This section searches for the strain along [0001] under uniaxial stress that brings the mean nearest-neighbour distance of Zn3CdTe4 (P3m1) to 2.665 Å, to within 0.001 Å, using PBE+D4 calculations in VASP. Only the settings 0, +0.5, +1 and +1.5 % are available for runs.

The first run, at 0 %, gives 2.661 Å.

It is known that stretching a crystal usually moves its atoms apart. As the value obtained so far is too low, the search moves to +0.5 %, and the result there is 2.665 Å. The target, 2.665 Å, is reached within the tolerance, so the search ends.